Which of 14 films that contain antimony has a band gap of 0.264 eV, to within 0.030 eV? To answer this, the band gap is calculated for individual candidates in turn, using PBE in SIESTA. For each candidate, the mean nearest-neighbour distance is already known from previous calculations and is listed below.

| candidate | crystal structure | film | mean nearest-neighbour distance (Å) |
|---|---|---|---|
| MgZrSb2(11-20) | R-3m | 8.1 Å | 2.8846 |
| InSb(110) | zinc blende | 14.1 Å | 2.8745 |
| Sb3As(0001) | – | 15 Å, As at the surface | 2.8891 |
| GeSb3(0001) | – | 15 Å, Ge at the surface | 2.8694 |
| In5Sb2As3(110) | – | 11 Å, Sb at the surface | 2.6785 |
| AlGaSbAs(11-20) | P3m1 | 6.3 Å | 2.5418 |
| Zr3PbSb2(001) | – | 8 Å, Pb at the surface | 2.9277 |
| AlCu6Sb(111) | – | 8 Å, Sb at the surface | 2.5567 |
| Al2SbP(110) | – | 8 Å, Sb at the surface | 2.4237 |
| Ga2SbP(11-20) | P3m1 | 6.2 Å | 2.4618 |
| In3SbP2(11-20) | P3m1 | 8.7 Å | 2.6292 |
| Pt3Pb2Sb(10-10) | – | 11 Å, Sb at the surface | 2.8063 |
| Ga3Sb2As(110) | – | 13 Å, As at the surface | 2.6189 |
| Ga4BiSbP2(11-20) | – | 8 Å, Bi at the surface | 2.4569 |

Within films that contain antimony, earlier results show a smaller band gap for most of those with a larger mean nearest-neighbour distance. This serves as a guide in choosing among the candidates. A first calculation, for Sb3As(0001), gives 0.000 eV. To raise the result, the next crystal has a smaller mean nearest-neighbour distance: Pt3Pb2Sb(10-10), at 2.8063 Å. Its calculation gives 0.000 eV. Since the result falls short of the target, the next candidate should have a smaller mean nearest-neighbour distance. This is In5Sb2As3(110) (2.6785 Å), which gives 0.266 eV. The search is therefore complete, with this crystal as the result after three runs.